Among 10 crystals that contain silver, we look for a band gap of 4.240 eV, allowing 0.100 eV. Candidates are calculated one after another with HSEsol in VASP. Before the calculations, the structures were relaxed using PBEsol.

Each candidate's mean atomic mass is already available, as shown below.

| candidate | mean atomic mass (u) |
|---|---|
| In2Ag2Te3Se (C2) | 113 |
| Ag2O (Pn-3m) | 77 |
| In2Ag2GeS6 (Cc) | 65 |
| Al2CuAgCl8 (P-4) | 42 |
| In2CuAgCl8 (P-4) | 57 |
| Y2CuAgCl8 (P-4) | 53 |
| CrAgS2 (P-3m1) | 56 |
| Ag5SbS4 (Cmc2_1) | 79 |
| AgBi2 (Cmcm) | 175 |
| KCu6AgO4 (R-3m) | 49 |

For crystals that contain silver, earlier results suggest that the band gap is mostly smaller where the mean atomic mass is higher, and the search follows this trend.

The first candidate is In2Ag2Te3Se, with a band gap of 0.782 eV.

The value is too low, and Al2CuAgCl8, having a lower mean atomic mass of 42 u, is therefore examined. It gives 4.261 eV.

This is the crystal we were after, which completes the search.